Here we search for the shear strain between [0001] and [11-20] at which the mean nearest-neighbour distance of In2O3 (R-3) equals 2.1459 Å to within 0.0005 Å, using BLYP+D3(BJ) in SIESTA 5.4.2. We can only run the calculation at 0, +1.8, +3.6 and +5.4 %.

The first run, at 0 %, gives 2.1523 Å. A first run at the outermost setting gave a value that was too high. The only way to go from there is toward the other end, so we tried +3.6 % next and got 2.1456 Å.

That falls within the tolerance, which finishes the search after two runs. For reference, interpolation between the runs gives about +3.44 % for exactly 2.1459 Å.